**Search among crystals that contain magnesium for a crystal with the wanted effective electron mass**

The goal is an effective electron mass of 0.178 mₑ, with a tolerance of 0.008 mₑ. We go through 10 crystals that contain magnesium one at a time and calculate the effective electron mass with LDA in GPAW 26.7.0. The crystal structures come from a prior relaxation with r2SCAN.

Earlier calculations give the band gap of each candidate, as listed below.

| candidate | structure | band gap (eV) |
|---|---|---|
| NaLiMg2F6 | Amm2 | 6.90 |
| Mg2BeCd2HgS6 | Pm | 1.44 |
| MgZnPI | Pmm2 | 1.41 |
| MgCd4S5 | I-4 | 1.25 |
| LiMg2InS4 | I-42m | 2.48 |
| MgZnCd2O4 | P1 | 0.49 |
| Mg5Hg3SeS7 | P3m1 | 0.56 |
| MgZnCd3Te5 | Cm | 0.80 |
| MgPbTeSe | R3m | 0.42 |
| Mg2InAgS4 | I-42m | 1.48 |

The choice follows a trend in earlier results for crystals that contain magnesium: where the band gap is larger, the effective electron mass is mostly larger as well.

First, we calculate NaLiMg2F6 and obtain 0.567 mₑ. The result lies above the target. We move to a smaller band gap and take Mg2InAgS4 (1.48 eV), which yields 0.185 mₑ. With this result, the crystal matches the target, and the search finishes.